The target is an elastic constant C11 of 170.9 GPa, within 20.0 GPa. The candidates are 17 crystals of space group Pm-3m. Each run uses PBE in CP2K 2026.2 on one candidate. The mean nearest-neighbour distance of each candidate is known from earlier calculations. The table lists these values.

| candidate | mean nearest-neighbour distance (Å) |
|---|---|
| RhRu3N | 2.166 |
| Hf3InN4 | 2.297 |
| La3PbC | 2.855 |
| Ca3PN | 2.558 |
| ZrHf3N4 | 2.268 |
| Al3RhN | 2.140 |
| In | 3.103 |
| Sc3TlN | 2.422 |
| Sn | 3.111 |
| TiGa3N4 | 2.157 |
| Sc3CdC | 2.469 |
| Sc3AlSi | 2.693 |
| Sb | 3.127 |
| YB6 | 1.828 |
| Sc3AlGe | 2.718 |
| Ca3GeAs | 2.993 |
| Na3AuO | 2.501 |

The choice of candidates is guided by earlier results. For crystals of space group Pm-3m, those with a larger mean nearest-neighbour distance mostly have a lower elastic constant C11.

1. The first candidate is Al3RhN. Its elastic constant C11 comes out as 191.8 GPa.
2. The result is too high. So the search turns to a larger mean nearest-neighbour distance. The choice is RhRu3N, at 2.166 Å. Its result is 520.9 GPa.
3. The value for RhRu3N moved away from the target. This shows that the mean nearest-neighbour distance is only part of the picture. The search proceeds. As the value was too high, I moved to Ca3GeAs, whose mean nearest-neighbour distance of 2.993 Å is larger. It gave 76.2 GPa.
4. A linear estimate gives about 2.817 Å for the mean nearest-neighbour distance. Among the remaining crystals, La3PbC at 2.855 Å is nearest. It gives 119.9 GPa.
5. The straight line through the last two results points to a mean nearest-neighbour distance of about 2.694 Å. The next candidate is Sc3AlSi, at 2.693 Å. Its value is 169.1 GPa.

The result matches the target of 170.9 GPa within the tolerance. The search ends with this crystal.